Goal: pick, from 15 crystals of four elements, a crystal with a minimum direct gap of 5.561 eV within 0.200 eV. The minimum direct gap comes from HSE06@PBE runs in GPAW 26.7.0, one candidate at a time. A prior r2SCAN relaxation fixes the structures used here.

Below, the table shows the mean atomic mass already available for all candidates.

```json
[
  {"candidate": "Rb2SnPbF6", "structure": "P4/mmm", "mean atomic mass (u)": 61},
  {"candidate": "AlGa2AsP2", "structure": "C222_1", "mean atomic mass (u)": 51},
  {"candidate": "YGaIn4N6", "structure": "P3", "mean atomic mass (u)": 58},
  {"candidate": "Al2Ga2InAs5", "structure": "Cm", "mean atomic mass (u)": 68},
  {"candidate": "SiGe2SnO8", "structure": "P-1", "mean atomic mass (u)": 35},
  {"candidate": "Cd4TeSe2S", "structure": "Pmm2", "mean atomic mass (u)": 96},
  {"candidate": "BaCaHf2O6", "structure": "Pmm2", "mean atomic mass (u)": 63},
  {"candidate": "CdPbSeS", "structure": "R3m", "mean atomic mass (u)": 108},
  {"candidate": "NaMoO3F", "structure": "P2_1/m", "mean atomic mass (u)": 31},
  {"candidate": "Sr3Hf2SnO9", "structure": "P4/mmm", "mean atomic mass (u)": 59},
  {"candidate": "KAs4IO6", "structure": "P6/mmm", "mean atomic mass (u)": 47},
  {"candidate": "Hf3Si6Ge3N16", "structure": "P1", "mean atomic mass (u)": 41},
  {"candidate": "ZrHf2SnSe8", "structure": "I-42m", "mean atomic mass (u)": 100},
  {"candidate": "Cs2SnPbBr6", "structure": "Fm-3m", "mean atomic mass (u)": 107},
  {"candidate": "SiGeN2O", "structure": "P2_1", "mean atomic mass (u)": 29}
]
```

Within crystals of four elements, a higher mean atomic mass mostly means a smaller minimum direct gap, as earlier results show. This trend steers the selection.

Starting with Al2Ga2InAs5, we obtain 1.497 eV.

That is too low, so the next candidate has a lower mean atomic mass: SiGeN2O, at 29 u. It gives 5.482 eV.

This crystal fits the target of 5.561 eV, and the search stops here.